This section looks for a crystal among 11 crystals that contain cadmium whose minimum optical phonon frequency is 44.56 cm⁻¹, within 3.00 cm⁻¹. Candidates are calculated one after another with r2SCAN in the unnamed code. The table below lists the bulk modulus of each candidate, taken from earlier calculations.

```
candidate,bulk modulus (GPa)
CdHg2Te2Se (P3m1),43.0
RbCdF3 (cubic perovskite),65.8
GaInCdO4 (Imma),159.6
CdCu2PbTeS3 (Cm),58.7
BaCd2P2 (P-3m1),56.1
CdCO3 (R-3c),106.6
Mg2Cd2TeSe3 (P3m1),46.7
Cd2HgS3 (P3m1),59.9
BeCd2Se2S (I-4m2),62.0
Cd5HgSe3S3 (P3m1),55.3
Ca2CdHgS4 (P3m1),48.0
```

The choice of candidates follows a pattern seen in earlier results for crystals that contain cadmium: a higher bulk modulus mostly comes with a higher minimum optical phonon frequency. Starting with Cd5HgSe3S3, the calculation gives 18.08 cm⁻¹. Since the value is below the target, a candidate with a higher bulk modulus is chosen: RbCdF3, at 65.8 GPa. Its result is 68.67 cm⁻¹. By a linear estimate from the last two results, the target corresponds to a bulk modulus of about 60.8 GPa. Among those left, Cd2HgS3 is nearest with 59.9 GPa. It gives 25.53 cm⁻¹. That is too low, so a crystal with a higher bulk modulus comes next: BeCd2Se2S, with 62.0 GPa. It gives 45.80 cm⁻¹. The search ends here, since this crystal meets the target of 44.56 cm⁻¹.